## Finding the biaxial strain in the (0001) plane that gives In4GeTe6S (P-3m1) a set volume per atom

For In4GeTe6S (P-3m1), the biaxial strain in the (0001) plane that gives a volume per atom of 29.2 Å³, within 0.1 Å³, is sought with r2SCAN+rVV10 calculations in VASP. Runs can be made at -3, -2, -1 and 0 % and at no other settings.

A first calculation at 0 % yields 29.5 Å³. The value so far is too high. Since stretching a crystal usually gives it more volume, the next run uses -1 %, which gives 29.2 Å³. This is within tolerance of the target, 29.2 Å³, and the search ends after two runs.